Screening crystals that contain germanium for a target band gap

We are looking for a crystal with a band gap of 1.014 eV, give or take 0.090 eV, among 8 crystals that contain germanium. Each candidate is calculated in turn with evGW0@PBEsol, using VASP 6.6.1. These runs used structures relaxed previously with r2SCAN+rVV10. Below, for each candidate, is its mean atomic mass, which is known beforehand.

```
candidate	structure	mean atomic mass (u)
Ge2TeSe	Pmn2_1	87.96
GeSe	Pnma	75.80
Ge5Sn3Se8	Cm	84.44
GeSn3Se4	Cmc2_1	93.08
GeH4	C2/c	15.33
GeH4	P2_12_12_1	15.33
Ge7SnSe8	Cm	78.68
ScGe2SbTe5	P3m1	105.55
```

The choice is steered by earlier results for crystals that contain germanium, in which mean atomic mass and band gap mostly move in opposite directions, a higher mean atomic mass going with a smaller band gap.

We begin with Ge5Sn3Se8. Its band gap is calculated as 1.145 eV.

As the result is above the target, the next candidate should have a higher mean atomic mass. GeSn3Se4, at 93.08 u, comes out at 0.995 eV.

This crystal meets the target of 1.014 eV, so no further candidates need checking.